Which biaxial strain in the (0001) plane brings the volume per atom of TaWSe4 (P-3m1) to 21.52 Å³, within 0.03 Å³? r2SCAN+D3(BJ) calculations in VASP are made at several settings to find out. Runs are available only at -0.5, 0, +0.5 and +1 %.

The search starts at 0 %, which gives 21.36 Å³. So far the value was too low. The next setting, +1 %, lies on the side indicated by the fact that stretching a crystal usually gives it more volume. Its result was 21.71 Å³. A straight line through the last two runs reaches the target at about +0.46 %. The nearest available setting, +0.5 %, gives 21.53 Å³. The target of 21.52 Å³ is met within the tolerance, and the search is complete.